At what biaxial strain in the (11-20) plane does the density of Sn3N4 (P6_3/m) reach 5.745 g/cm³ within 0.010 g/cm³? Runs with PBE in VASP 6.6.1 settle this. Calculations are available only at -2, -1, 0, +1 and +2 %, so the answer must be chosen from these settings.

The first run, at 0 %, gives 5.698 g/cm³.
The value so far is too low. Since stretching a crystal usually lowers its density, the next run uses -1 %, which gives 5.752 g/cm³.
This agrees with the target of 5.745 g/cm³ within the tolerance, so the search ends after two runs.